Using biaxial strain in the (0001) plane to adjust the minimum direct gap of WMoTe3Se (P3m1)

Calculations with GLLB-SC in GPAW 26.7.0 are used to answer one question: at which biaxial strain in the (0001) plane does WMoTe3Se (P3m1) reach a minimum direct gap of 0.98 eV, within 0.02 eV? The crystal structures were relaxed beforehand with rev-vdW-DF2, a different method from the one used for these values. The available settings are limited to -2.25, -1.5, -0.75 and 0 %. Other settings cannot be computed.

Our first run is at 0 %. It yields 0.91 eV. The opening run, at one extreme of the settings, fell short of the target. Because of this, only settings on one side are left. We try -1.5 % next and obtain 1.11 eV. A linear estimate from the last two runs puts the target at about -0.52 %. The closest setting we can use is -0.75 %, and it gives 1.03 eV. The search ends without a match. The results for -0.75 % and 0 % bracket 0.98 eV, yet neither falls within the tolerance. We keep -0.75 % as the closest, at 1.03 eV. A linear estimate places the target near -0.44 %.